# Screening of films that contain cobalt by maximum atomic spin moment

The question addressed was which of 11 films that contain cobalt would have a maximum atomic spin moment of 2.50 μB with a tolerance of 0.06 μB. Calculations with LDA in VASP 6.6.1 were performed on one candidate at a time. Earlier calculations had already provided the mean nearest-neighbour distance for each candidate, as shown below.

| candidate | crystal structure | film | mean nearest-neighbour distance (Å) |
|---|---|---|---|
| TiFe2Co3(110) | – | 12 Å, Ti at the surface | 2.3684 |
| Fe2Co3Pt(110) | – | 12 Å, Pt at the surface | 2.3650 |
| TiFeCoRe(110) | P4mm | 4.2 Å | 2.3800 |
| Co3Cu2(001) | Immm | 12.1 Å | 2.3474 |
| In2CoNi(110) | P4/mmm | 6.5 Å | 2.5898 |
| Li3AlFeCoO6(010) | – | 8 Å, Fe at the surface | 1.8851 |
| CoPd(10-10) | P-3m1 | 6.8 Å | 2.4304 |
| Fe2CoNi(110) | Pmmm | 5.9 Å | 2.3995 |
| MnCo2Si(110) | Heusler | 3.9 Å | 2.3253 |
| CoCuAg(110) | I4mm | 7.4 Å | 2.4087 |
| AlFe2Co3(110) | – | 12 Å, Al at the surface | 2.3483 |

For films that contain cobalt, previous results indicated that the mean nearest-neighbour distance and the maximum atomic spin moment mostly moved in opposite directions, those with a larger mean nearest-neighbour distance having a smaller maximum atomic spin moment. This informed the selection. Starting with Fe2CoNi(110), the calculation gave 2.32 μB. Being too low, the result led to the choice of Fe2Co3Pt(110), a crystal with a smaller mean nearest-neighbour distance of 2.3650 Å, which yielded 2.60 μB. To lower the result, a candidate with a larger mean nearest-neighbour distance was selected, namely TiFeCoRe(110) (2.3800 Å). It gave 1.52 μB. As the value fell short of the target, the next candidate was TiFe2Co3(110), whose mean nearest-neighbour distance was smaller at 2.3684 Å. The result was 2.53 μB. This result identified the crystal that had been sought, after four runs.